**Finding the pressure that gives ZnGeN2 (R3m) a target lattice parameter c**

We want to find the pressure at which ZnGeN2 (R3m) has a lattice parameter c of 15.54 Å, to within 0.01 Å, using PBEsol in VASP. The settings open to us are 0, 2.5, 5, 7.5 and 10 GPa, and no runs are possible in between.

A first run at 0 GPa comes out at 15.76 Å.

Our current value is too high. Physics points the way here: pressure usually shortens the lattice parameters. Following that, we moved to 2.5 GPa and obtained 15.68 Å.

The linear estimate from the last two runs is about 6.9 GPa. The closest setting we can use is 7.5 GPa, which yields 15.54 Å.

The result is within the tolerance, which completes the search after three runs.